### Selecting a crystal from crystals that contain aluminium by its density

Among 13 crystals that contain aluminium, I look for one whose density is 8.11 g/cm³ within 0.30 g/cm³. Each candidate gets its own r2SCAN calculation in the unnamed plane-wave code.

The mean atomic mass of all candidates is known beforehand. It is given in the following table.

| candidate | structure | mean atomic mass (u) |
|---|---|---|
| Al3InAs3P | Cm | 56 |
| Al4Ag3 | I4/mmm | 62 |
| CaAl2 | cubic Laves | 31 |
| AlGa3PN3 | P3m1 | 39 |
| Al3W2 | I4/mmm | 90 |
| Al3Ag | P-6m2 | 47 |
| Al2GaSbAs2 | P3m1 | 66 |
| InAlN2 | P-6m2 | 42 |
| ScAlGa2O6 | P1 | 31 |
| Al2Re | P6_3/mmc | 80 |
| AlNiWMo | F-43m | 91 |
| CaAlGe | P-6m2 | 47 |
| Al2In3N5 | Imm2 | 47 |

For crystals that contain aluminium, earlier results link a higher mean atomic mass to a higher density in most cases. I pick candidates with this in mind. I start with Al3Ag, which gives 4.80 g/cm³. That is too low, so I take a crystal with a higher mean atomic mass next: Al2Re, whose mean atomic mass is 80 u. It gives 8.14 g/cm³. This is the crystal I was looking for, so the search ends here.